**Selecting from crystals that contain antimony by volume per atom**

The target is a volume per atom of 29.2 Å³, with a tolerance of 0.5 Å³, among 9 crystals that contain antimony. Each candidate is calculated in turn with PBE in VASP 6.6.1.

The mean atomic mass is already known for every candidate and is listed below.

| candidate | structure | mean atomic mass (u) |
|---|---|---|
| La5Sb3 | P6_3/mcm | 132 |
| Cs2LiSbI4Br2 | Pm | 106 |
| Cs2AgSbBr6 | Fm-3m | 97 |
| Al3SbP2 | P3m1 | 44 |
| GaSb2AsP2 | Cm | 75 |
| Al3Ga2Sb2As2P | Cm | 64 |
| SrMnZnSb2 | Pnma | 90 |
| Al2Ga3Sb2As2P | Cm | 69 |
| Na4Ag2SbAs | Amm2 | 63 |

The choice of candidates follows a pattern seen in earlier results for crystals that contain antimony: a higher mean atomic mass mostly comes with a larger volume per atom.

1. The first candidate is Na4Ag2SbAs, and its volume per atom comes out as 25.1 Å³.
2. With the result too low, GaSb2AsP2 follows, having a higher mean atomic mass of 75 u. It gives 29.3 Å³.

Here the search is complete. This is the crystal that matches 29.2 Å³.